# A target volume per atom sought within crystals of space group Pmm2

This entry records the search for a crystal, among 14 crystals of space group Pmm2, with a volume per atom of 16.71 Å³, within 0.40 Å³. The volume per atom is calculated with rev-vdW-DF2 in VASP, one candidate at a time.

The mean atomic mass of each candidate is already known and is listed below.

```json
[
  {"candidate": "Cr2SI2O", "mean atomic mass (u)": 67.6},
  {"candidate": "TiMo3Se4S4", "mean atomic mass (u)": 65.0},
  {"candidate": "Mn2SeI2O", "mean atomic mass (u)": 76.4},
  {"candidate": "GaB3Sb2N2", "mean atomic mass (u)": 46.7},
  {"candidate": "InPb2PO6", "mean atomic mass (u)": 65.6},
  {"candidate": "WMoTe3Se", "mean atomic mass (u)": 123.6},
  {"candidate": "W3MoSe8", "mean atomic mass (u)": 106.6},
  {"candidate": "SnPb3S4", "mean atomic mass (u)": 108.6},
  {"candidate": "Cu2GeSnO6", "mean atomic mass (u)": 41.4},
  {"candidate": "MgGeCS", "mean atomic mass (u)": 35.3},
  {"candidate": "NbReW2S8", "mean atomic mass (u)": 75.3},
  {"candidate": "FeNiSeS", "mean atomic mass (u)": 56.4},
  {"candidate": "WMo3S8", "mean atomic mass (u)": 60.7},
  {"candidate": "InBPN", "mean atomic mass (u)": 42.7}
]
```

For crystals of space group Pmm2, previous results show a tendency for the volume per atom to be larger where the mean atomic mass is higher. This is used to guide the search. The search begins with WMo3S8, for which the calculated volume per atom is 17.87 Å³. Too high, so FeNiSeS is tried next, with a lower mean atomic mass of 56.4 u. Its result is 17.24 Å³. That is too high, so the next candidate has a lower mean atomic mass: GaB3Sb2N2, at 46.7 u. It gives 16.47 Å³. With this result inside the tolerance, the crystal sought has been found after three runs.